We search 11 crystals of space group R3m for a longitudinal speed of sound of 3.541 km/s, within 0.200 km/s, using SevenNet-l3i5 calculations in SevenNet, one candidate after another.

The table below lists the volume per atom of every candidate, taken from earlier calculations.

| candidate | volume per atom (Å³) |
|---|---|
| TiTaSiC | 13.355 |
| Pt2Ru2SiGe | 15.963 |
| ZrTaSiC | 15.059 |
| Ti5AlSiC3 | 12.901 |
| MgSc3ZnAlO8 | 11.612 |
| Ti3NbCo8 | 12.370 |
| HfTaSiC | 14.803 |
| ZnHgTeSe | 30.043 |
| Ga2In2Sb3P | 30.526 |
| InNiAg2Au | 17.677 |
| AlGaIn2Sb4 | 33.401 |

Among crystals of space group R3m, earlier results show that a larger volume per atom mostly goes with a lower longitudinal speed of sound. We use this to choose the next candidate.

We start with AlGaIn2Sb4. Its longitudinal speed of sound comes out as 3.295 km/s. That is too low, so the next candidate should have a smaller volume per atom: ZnHgTeSe, with 30.043 Å³. It gives 3.069 km/s. For ZnHgTeSe, the value moved the wrong way. The volume per atom alone does not decide the outcome, so we keep going. Since the result is too low, we pick a crystal with a smaller volume per atom, namely Pt2Ru2SiGe (15.963 Å³), and get 4.697 km/s. Since the result is too high, we pick a crystal with a larger volume per atom, namely InNiAg2Au (17.677 Å³), and get 3.414 km/s. This crystal matches the target of 3.541 km/s within the tolerance, so it is the one we were looking for.